The band gap of TeSeO6 (R-3) was to be brought to 0.936 eV, within 0.010 eV, by choice of the strain along [0001] under uniaxial stress. The runs used LDA in FLEUR. These calculations used structures relaxed previously with r2SCAN. No runs were possible between or beyond the listed settings, which were -1.2, 0, +1.2 and +2.4 %.

The first run, at +1.2 %, gave 1.035 eV. The result exceeded the target, but a single run gave no direction. A second run at +2.4 % gave 0.938 eV. The value lay within the tolerance, which ended the search.